This section searches 10 crystals that contain arsenic for a band gap of 0.8 eV, within 0.1 eV. Each candidate is calculated in turn with TASK in GPAW 26.7.0. These calculations start from structures relaxed with r2SCAN. Each candidate appears below with its known mean atomic mass.

| candidate | mean atomic mass (u) |
|---|---|
| Al2SbAs (Pmn2_1) | 62.7 |
| InAsS4 (I-4) | 53.0 |
| Al4Cu2AsPSe4 (C222) | 54.7 |
| MgHgGe2As4 (I-4) | 83.7 |
| Ga3In2As5 (Imm2) | 81.3 |
| YPtAs (half-Heusler) | 119.6 |
| In2SbAs (Pmn2_1) | 106.6 |
| Ga2SbAs (Pmn2_1) | 84.0 |
| Al2AsP (P3m1) | 40.0 |
| AlAsS4 (I-4) | 38.4 |

The choice of candidates is guided by earlier results. For crystals that contain arsenic, those with a higher mean atomic mass mostly have a smaller band gap.

A first calculation for InAsS4 yields a band gap of 2.7 eV.

The result is too high. So the search turns to a higher mean atomic mass. The choice is In2SbAs, at 106.6 u. Its result is 0.2 eV.

By a straight line through the last two points, the target lies near a mean atomic mass of 93.7 u. Of the candidates left, Ga2SbAs is closest, with 84.0 u. It yields 0.8 eV.

The result matches the target of 0.8 eV within the tolerance. The search ends with this crystal.